Search over share of Nb replaced by Ta for a target lattice parameter c of NbCrN2 (P3m1)

I wanted to find the share of Nb replaced by Ta at which NbCrN2 (P3m1) had a lattice parameter c of 5.3892 Å, to within 0.0007 Å, and ran PBEsol calculations in Quantum ESPRESSO to find it. The calculations could only be run at 0, 33.3, 66.7 and 100 %.

I started at 100 %, which gave 5.3915 Å.

The result from the first run, made at an end setting, was too high. Because no setting existed past that end, the search could only continue in one direction, and 33.3 % gave 5.3891 Å.

With that run inside the tolerance, the search was complete after two runs.

For exactly 5.3892 Å, interpolating between the runs gave a setting of about 36.1 %.